Goal: among 13 crystals that contain lanthanum, a crystal with a density of states near the Fermi level of 0.814 states/eV per atom (within 0.020 states/eV per atom). Each candidate was run singly with r2SCAN in VASP 6.6.1. Geometry: relaxed with PBE prior to the calculations recorded here.

Before the runs, the mean atomic mass of all candidates was available, as follows.

```
candidate    structure  mean atomic mass (u)
LaRhGe3           I4mm                 91.94
LaCrGe3       P6_3/mmc                 81.76
LaAlAu3Ge         P2/m                138.24
LaPd5           P6/mmm                111.83
LaSi              Pnma                 83.50
CaLaTa2O6        Fm-3m                 63.69
La2Pd3IrSi4       P4mm                 90.16
La2MnFeO6        Fm-3m                 48.46
LaYNi2O6        P4/mmm                 44.12
Ca2LaNbO6       P4/mmm                 40.80
LaZn2Si2          Imm2                 65.17
CaLaFe2O6        Fm-3m                 38.67
LaLuTi2O6       P4/mmm                 50.56
```

Previous results for crystals that contain lanthanum had shown that the density of states near the Fermi level was mostly higher where the mean atomic mass was higher. This was used to pick candidates. Started with Ca2LaNbO6, which gave 0.171 states/eV per atom. Since the value was too low, the next candidate needed a higher mean atomic mass. LaPd5, at 111.83 u, was run and gave 0.831 states/eV per atom. The value fell within the tolerance, so the search ended with this crystal.